The task is to find, among 11 crystals that contain silicon, a crystal with a density of 7.74 g/cm³, within 0.30 g/cm³. Each candidate is calculated in turn with PBEsol in VASP 6.6.1. The candidates and their mean atomic mass, which is known in advance, are as follows.

| candidate | mean atomic mass (u) |
|---|---|
| Ca2MnFeSi2 (P-4m2) | 41.2 |
| TiSiO4 (Cc) | 23.3 |
| Ti2TaPd3Si3 (Amm2) | 75.6 |
| Li4Al4Si3Ge (P-43m) | 24.4 |
| ZrCo6Si2Sn4 (P-6m2) | 75.1 |
| Zn3Ni4Si3 (Pm) | 51.5 |
| MgZnSi2S6 (P1) | 33.8 |
| W10Si5Ge (Fmm2) | 128.2 |
| SiP2O7 (P2_1/c) | 20.2 |
| Si4GeC3 (P-4m2) | 27.6 |
| TiCo6Si3Ge3 (P-6m2) | 54.1 |

Among crystals that contain silicon, a higher mean atomic mass has mostly gone with a higher density in earlier results, which helps us decide what to try.

First up is SiP2O7. Its density is 3.54 g/cm³. Too low. We move to TiCo6Si3Ge3, whose mean atomic mass is higher at 54.1 u, and get 7.55 g/cm³. This crystal is the one we were looking for, and the search stops here.